### Crystals that contain magnesium: picking a crystal by its Debye temperature

The search covers 12 crystals that contain magnesium. The goal is a Debye temperature of 155 K within 10 K, calculated for each candidate in turn with PBEsol in VASP. Earlier calculations give the volume per atom for every candidate. We collect these values in the following table.

| candidate | structure | volume per atom (Å³) |
|---|---|---|
| MgZn3Te2Se2 | P3m1 | 26.2 |
| NaMgP | P4/nmm | 21.1 |
| MgZn2CdO4 | Amm2 | 13.5 |
| MgGaIn2 | I-4m2 | 22.0 |
| Mg4AuRh3 | Im-3m | 15.1 |
| Mg2Cd2HgTe5 | R3m | 34.0 |
| MgZnSi2O6 | R3 | 8.9 |
| Mg3Te2Se | P3m1 | 30.8 |
| Mg2ZnCd2Te5 | R3m | 32.6 |
| Mg4TeSe3 | P-43m | 27.8 |
| Mg2ZnCdTe4 | P-4m2 | 32.2 |
| Mg2Zn3O5 | Imm2 | 11.9 |

The choice follows a trend from earlier results for crystals that contain magnesium. Where the volume per atom is larger, the Debye temperature is mostly lower.

The first candidate is MgZn3Te2Se2, and its Debye temperature comes out as 225 K. That is too high, so the next candidate has a larger volume per atom: Mg3Te2Se, with 30.8 Å³. It gives 198 K. Since the value exceeds the target, Mg2ZnCdTe4 comes next, with a larger volume per atom of 32.2 Å³. It gives 182 K. To bring the value down, you take Mg2Cd2HgTe5, with a larger volume per atom (34.0 Å³), and obtain 160 K. That matches the target of 155 K, and the search ends after four runs.